# Screening crystals of space group I-4m2 for a target maximum zone-centre phonon frequency without LO shift

Which of 12 crystals of space group I-4m2 has a maximum zone-centre phonon frequency without LO shift within 20.0 cm⁻¹ of 990.9 cm⁻¹? Candidates are calculated one by one with PET-OMat-S in UPET. The volume per atom of each candidate is known from earlier calculations and is listed below.

```
candidate  volume per atom (Å³)
HfVO4                    12.814
Al2InAsN2                15.985
MnFePd2                  14.427
Al3P2N                   16.771
NbRuSi2                  14.475
Ti2NiSi                  14.054
TaAl2Ni                  14.738
MgCdNi4O8                10.904
Ga3B2N5                   9.174
SrZnPdGe2                20.347
CaZnNiP2                 15.911
HfTiS4                   22.329
```

The candidates are crystals of space group I-4m2. For such crystals of space group I-4m2, earlier results link a larger volume per atom with a lower maximum zone-centre phonon frequency without LO shift in most cases. The choice relies on this link.

1. The first calculation, for TaAl2Ni, yields a maximum zone-centre phonon frequency without LO shift of 366.9 cm⁻¹.
2. Below target. Next is Ga3B2N5, chosen for its smaller volume per atom (9.174 Å³), with the result 1002.3 cm⁻¹.

With this result the target of 990.9 cm⁻¹ is met, and the search stops after two runs.